We are looking for a crystal among 12 cadmium-doped crystals whose change in volume per atom is 0.65 %, to within 0.10 %. Each candidate is calculated with PET-OMat-S in UPET 0.3.1, one after the other. For each candidate, the distance to the site's neighbours is known from previous calculations, as listed below.

| candidate | crystal structure | defect | mean distance to neighbours (Å) |
|---|---|---|---|
| InAg6Sn | P4/mmm | Cd-doped, cell of 32 atoms | 2.9916 |
| ZnS | R3m | Cd-doped, cell of 36 atoms | 2.5256 |
| LuSc3N4 | R-3m | Cd-doped, cell of 32 atoms | 2.4005 |
| CuCSN | P6_3mc | Cd-doped, cell of 32 atoms | 2.1503 |
| MgHfB4 | Pmmm | Cd-doped, cell of 24 atoms | 2.5763 |
| FeRuBi2O6 | R3 | Cd-doped, cell of 40 atoms | 2.3079 |
| ZnGa2O4 | spinel | Cd-doped, cell of 28 atoms | 2.2292 |
| ScGa2InO6 | R3 | Cd-doped, cell of 40 atoms | 2.2748 |
| GaIn2Sb3 | P3m1 | Cd-doped, cell of 24 atoms | 2.8125 |
| Ga8In2Sb5As5 | Cm | Cd-doped, cell of 40 atoms | 2.7476 |
| ZnAl2O4 | spinel | Cd-doped, cell of 56 atoms | 2.1084 |
| Cs3K2AgSb2 | R-3m | Cd-doped, cell of 32 atoms | 2.7213 |

Earlier results for cadmium-doped crystals show that those with a larger distance to the site's neighbours mostly have a smaller change in volume per atom. We use this to guide the choice of candidates.

For the first candidate, Cd-doped ZnGa2O4, the result is 3.22 %.

The result is above the target, which points to a crystal with a larger distance to the site's neighbours. Next is Cd-doped GaIn2Sb3 (2.8125 Å), giving -0.49 %.

From a linear estimate through the last two points, the target corresponds to a distance to the site's neighbours near 2.6333 Å. The closest candidate left is Cd-doped MgHfB4, at 2.5763 Å, which yields 1.53 %.

The last two results define a straight line that reaches the target at a distance to the site's neighbours of about 2.6792 Å. Among those left, Cd-doped Cs3K2AgSb2 is closest (2.7213 Å), and its result is 1.45 %.

Since the value is too high, we picked Cd-doped Ga8In2Sb5As5, which has a larger distance to the site's neighbours of 2.7476 Å. The result is 0.67 %.

This crystal is the one we were looking for, so the search stops here.